Calculations with r2SCAN in the unnamed code were used to locate the biaxial strain in the (001) plane at which the volume per atom of CuAg2Sn (P2_1/m) came to 17.45 Å³, within 0.01 Å³. Only the settings 0, +1, +2 and +3 % were available for the calculations.

The first run, at 0 %, gave 17.33 Å³.

Because stretching a crystal usually gives it more volume and the last result was too low, the search proceeded to +2 %. This run gave 17.45 Å³. The target of 17.45 Å³ was thus met within the tolerance, and no further runs were made.